**Dependence of the minimum direct gap of Ge2SeS (Pmc2_1) on number of layers**

For Ge2SeS (Pmc2_1), the number of layers is sought that gives a minimum direct gap of 1.40 eV to within 0.02 eV. Each setting is evaluated with rev-vdW-DF2 in Quantum ESPRESSO. Calculations are available only at 1, 2, 3 and 4 layers, so the question can be answered only for these settings.

The search begins at 3 layers, where the result is 1.09 eV. Too low a value after one run leaves the direction open, so 1 layer is tried next and gives 1.40 eV. This lies within the tolerance, and the search ends.